# Finding the biaxial strain in the (001) plane that sets the volume per atom of W4Te3Se2S3 (Pm)

Which biaxial strain in the (001) plane brings the volume per atom of W4Te3Se2S3 (Pm) to 23.48 Å³? We accept results within 0.06 Å³. Each run is done with VASP at the r2SCAN+rVV10 level. Only the settings -1.5, 0, +1.5 and +3 % are available for runs.

At +3 %, the first calculation gives 23.77 Å³. The search stands at a value that is too high. It is known that stretching a crystal usually gives it more volume. Following that, the next setting is 0 %. It gives 23.07 Å³.

A straight line through the last two points hits the target near +1.8 %. Running at +1.5 %, the closest setting, gives 23.45 Å³. This matches 23.48 Å³ within the tolerance. No further runs are needed.